The aim is to determine the pressure for which GaP (zinc blende) attains a minimum direct gap of 2.4 eV, within a tolerance of 0.1 eV. The calculations are carried out in VASP 6.6.1 with PBEsol. Calculations are available only at the following settings: 0, 2, 4 and 8 GPa.

The search begins at 0 GPa, where the result is 1.8 eV. At the extreme setting used first, the value was too low. This leaves only the settings on one side to be tried. The run at 4 GPa gives 2.2 eV.

The last step moved the value in the right direction but not far enough, so the next run is made further on, at 8 GPa. It gives 2.5 eV. At 8 GPa the result, 2.5 eV, lies within the tolerance of the target, and the search ends after three runs.